Search among crystals with the Heusler structure for a target minimum optical phonon frequency

Which of 10 crystals with the Heusler structure has a minimum optical phonon frequency of 142.4 cm⁻¹, within 5.0 cm⁻¹? To answer this, I calculated the minimum optical phonon frequency of one candidate after another with r2SCAN in GPAW.

Each candidate's mean nearest-neighbour distance was already available from earlier calculations. I list them here.

```
candidate	mean nearest-neighbour distance (Å)
Ni2SiGe	2.49
Li2MgPb	2.94
NaLi2P	2.70
LiGaPd2	2.60
LiPd2Ge	2.61
LiAl2Pt	2.62
Li2AgSb	2.84
NaLi2As	2.78
CsNa2P	3.28
Li2InPb	3.00
```

In earlier results for crystals with the Heusler structure, the ones whose mean nearest-neighbour distance is larger mostly have a minimum optical phonon frequency that is lower. This trend, which I apply only within crystals with the Heusler structure, guided the choice.

The minimum optical phonon frequency of Li2MgPb, the first candidate, is 127.3 cm⁻¹.

The value is below the target. Moving to a smaller mean nearest-neighbour distance, I calculated Li2AgSb, whose mean nearest-neighbour distance is 2.84 Å, and found 53.4 cm⁻¹.

The result for Li2AgSb moved away from the target, contrary to the rule of thumb, so the mean nearest-neighbour distance is clearly not the only factor. I continued the search from here. Since the result falls short of the target, the next candidate has a smaller mean nearest-neighbour distance. I took LiGaPd2 (2.60 Å) and obtained 143.2 cm⁻¹.

LiGaPd2 meets the target with 143.2 cm⁻¹, after three runs.